## Locating the strain along [001] under uniaxial stress at which Al3Ga5N8 (Cm) reached the desired transverse strain

The search concerned Al3Ga5N8 (Cm): at which strain along [001] under uniaxial stress would its transverse strain be −0.5 %, within 0.1 %? It was carried out with PET-OMat-S in UPET 0.3.1. Only the settings -2, -1, +1 and +2 % were open to calculation.

Starting at −1 %, the calculation gave 0.3 %. The value obtained so far was too high. Since a crystal that is stretched in one direction usually shrinks across it, the next run used +1 %, which gave −0.2 %.

A linear estimate from the last two runs placed the target near +2.2 %. The run was made at the nearest available setting, +2 %, and gave −0.5 %. This result met the target of −0.5 % within the tolerance, which ended the search after three runs.